Al2TeSe (R3m): finding the number of layers that gives the wanted minimum direct gap

Here we look for a number of layers that brings the minimum direct gap of Al2TeSe (R3m) to 1.218 eV. The tolerance is 0.060 eV. The runs use PBE+D3(BJ) in CP2K 2026.2. Keep the available settings in mind. They are 1, 2, 3 and 4 layers, and nothing in between.

We start at 2 layers. The result is 1.640 eV. Too high. We do not yet know which way the setting should move. A second run at 1 layer gives 2.057 eV. The last change went the wrong way. So we switch sides and run at 3 layers. The result is 1.241 eV. That is within the tolerance, so the search stops here.